The aim is to find the strain along [1-100] under uniaxial stress at which HfS2 (CdI2 type) has a maximum zone-centre phonon frequency without LO shift of 330.0 cm⁻¹ to within 0.4 cm⁻¹, using PBE+D3(BJ) in the unnamed plane-wave code. Only -2, -1, 0, +1 and +2 % can be used as settings for the runs.

The first run, at -2 %, gives 335.3 cm⁻¹. Starting from an extreme setting gave a value above the target. That leaves only the settings on one side, and 0 % comes next, at 330.9 cm⁻¹. That step went the right way but not far enough, so we moved on to +2 %, which gives 326.6 cm⁻¹. The target is enclosed by 0 % and +2 %. A run at +1 %, between them, yields 328.8 cm⁻¹. The target of 330.0 cm⁻¹ is bracketed by 0 % and +1 %, which sit next to each other among the settings. Neither result is within the tolerance. 0 % is the nearer, at 330.9 cm⁻¹, and a straight line between the two reaches the target at about +0.4 %.